**Which of the films with (010) faces that contain silicon reaches the wanted work function**

Target: a work function of 3.556 eV ± 0.050 eV, among 10 films with (010) faces that contain silicon. Each work function is calculated individually with PBE in VASP. For each candidate, the mean nearest-neighbour distance is already known from previous calculations:

```
candidate        crystal structure    film  mean nearest-neighbour distance (Å)
TiPdSi2(010)                P2_1/m   5.3 Å                               2.4451
ScNbSi4(010)                  Amm2   7.3 Å                               2.5190
ZrTiSi2(010)                Pmc2_1  10.4 Å                               2.5254
PdPtSi2(010)                Pmc2_1  12.1 Å                               2.4169
W2MoSi6(010)                  Immm   7.9 Å                               2.5503
ZrHfSi2(010)                P2_1/m   7.6 Å                               2.5510
VCoSi(010)                    Pnma   5.3 Å                               2.2949
PtSi(010)                     Pnma   3.6 Å                               2.4518
Ti2NiPtSi2(010)             Pmc2_1  21.7 Å                               2.4326
CoAgSi2(010)                Pmn2_1   6.5 Å                               2.3644
```

Earlier results for films with (010) faces that contain silicon show that those with a larger mean nearest-neighbour distance mostly have a smaller work function. This guides the choice of the next candidate.

1. First, PtSi(010) is calculated, giving a work function of 5.059 eV.
2. Since the value is too high, we choose ZrHfSi2(010), whose mean nearest-neighbour distance is larger at 2.5510 Å. The result is 3.554 eV.

This crystal meets the target of 3.556 eV within tolerance, so the search stops.